This workflow looks for the thickness of a film with (001) faces that brings the minimum direct gap of Na3SbSe4 (I-43m) to 1.15 eV, allowing a deviation of 0.03 eV, and answers the question with PBE calculations in VASP 6.6.1. These calculations start from structures relaxed in a preceding step with PBEsol. Runs are possible only at the following settings: 7.4, 11.1, 14.8 and 18.5 Å.

Starting at 18.5 Å, the workflow obtains 1.10 eV. With the starting setting at the edge of what is available and its result below the target, the search can only proceed in one direction. It moves to 11.1 Å, where the calculation returns 1.28 eV. The runs at 11.1 Å and 18.5 Å fall on either side of the target, so 14.8 Å is tried between them, giving 1.17 eV. This result lies within the tolerance around the target of 1.15 eV, so the search stops here after three runs.